**Determination of the biaxial strain in the (001) plane at which Sr2TiRuO6 (P4/mmm) attains a prescribed in-plane stress**

Calculations with optB88-vdW, performed with SIESTA, are used to establish at which biaxial strain in the (001) plane the in-plane stress of Sr2TiRuO6 (P4/mmm) comes to −11.7 GPa within 1.0 GPa. The settings open to calculation are restricted to -3, -1.5, +1.5 and +3 %.

A value of 9.1 GPa results from the first run, at +3 %. Because the current result is too high and more stretching needs more tensile stress, the search proceeds to −1.5 %. The value found there is −5.6 GPa. A straight line drawn through the last two points meets the target at about −3.4 %. The next run is carried out at the nearest available setting, −3 %, with the result −12.4 GPa. Since this falls within the tolerance, the search is complete, three runs having been made.